Using MACE-MPA-0+D3(BJ) in MACE 0.3.16, we searched for the pressure at which the density of InBi3S6 (R3m) equalled 6.315 g/cm³ within 0.010 g/cm³. The available settings were 0, 0.5, 1 and 1.5 GPa, and no calculations were made between or beyond them.

The search started with a run at 0 GPa, which gave 6.224 g/cm³.
The result so far was too low. Since pressure raises the density, the next run used 0.5 GPa, which gave 6.311 g/cm³.
With the result inside the tolerance around the target of 6.315 g/cm³, the search finished after two runs.